## Adjusting share of Sc replaced by Ni to reach a set Drude plasma energy for ScAl (CsCl type)

Task: find the share of Sc replaced by Ni at which the Drude plasma energy of ScAl (CsCl type) reaches 4.840 eV, within 0.200 eV. Calculations use PBEsol in VASP. The available settings are limited to 0, 33.3, 66.7 and 100 %, and no runs are possible in between.

Run 1 at 100 %: 7.276 eV. With 33.3 %, the next run gives 3.556 eV. This follows from the first run, which used the outermost setting and returned a value that was too high, so only one side of the range was left to search. By a linear estimate the target lies at about 56 %. The nearest setting, 66.7 %, is run next and gives 4.870 eV. This is within tolerance of the target, and the search ends.